Which of 9 crystals with the cubic Laves structure has an elastic constant C44 of 84.8 GPa, within 4.0 GPa? The elastic constant C44 is calculated with PET-OMat-S in UPET, one candidate at a time. Values of mean nearest-neighbour distance for the candidates are known from earlier calculations and are given in the following table.

```
candidate  mean nearest-neighbour distance (Å)
LaAl2                                    3.048
KPb2                                     3.585
HfMo2                                    2.829
NbRu2                                    2.700
ScAl2                                    2.837
Li2Pb                                    2.990
Co2W                                     2.469
YAl2                                     2.945
HfZn2                                    2.747
```

Previous results show that, for crystals with the cubic Laves structure, the mean nearest-neighbour distances and elastic constants C44 mostly move in opposite directions: a larger mean nearest-neighbour distance goes with a lower elastic constant C44. The choice was made accordingly.

First run, Co2W: elastic constant C44 126.0 GPa. Too high. Next is HfZn2, whose mean nearest-neighbour distance is larger (2.747 Å). Result: 68.7 GPa. The target corresponds, by a straight line through the two latest results, to a mean nearest-neighbour distance of about 2.669 Å. NbRu2 is closest at 2.700 Å. It gives 102.8 GPa. End of search, target 84.8 GPa. The mean nearest-neighbour distance of the wanted crystal is placed between 2.700 Å and 2.747 Å by the results so far and by the guiding rule. None of the remaining candidates has a mean nearest-neighbour distance in this interval. Of the crystals computed, HfZn2 came closest, with 68.7 GPa.